Target: an elastic constant C11 of 99.5 GPa ± 0.9 GPa, sought among 9 crystals of space group I-4 that contain phosphorus. Each candidate is a separate GFN1-xTB calculation in tblite.

The table below lists the volume per atom of each candidate, taken from earlier calculations.

| candidate | volume per atom (Å³) |
|---|---|
| Al4GaP5 | 21.617 |
| Ga5As4P | 23.694 |
| In5SbP4 | 27.774 |
| Al4As2PN | 18.625 |
| In5AsP4 | 26.857 |
| Al5AsP4 | 21.437 |
| In5As4P | 27.753 |
| Al4GaAs4P | 21.959 |
| Al4SbAsP2 | 22.108 |

The choice was guided by earlier results for crystals of space group I-4 that contain phosphorus: where the volume per atom is larger, the elastic constant C11 is mostly lower.

1. Al5AsP4 is calculated first and gives 110.0 GPa.
2. The value is above the target, so Al4SbAsP2 is chosen for its larger volume per atom of 22.108 Å³. Its result is 98.0 GPa.
3. On a linear estimate the target corresponds to a volume per atom of about 22.024 Å³. Among those left, Al4GaAs4P lies closest with 21.959 Å³. Its result is 99.6 GPa.

This crystal meets the target within the tolerance, and the search finished after three runs.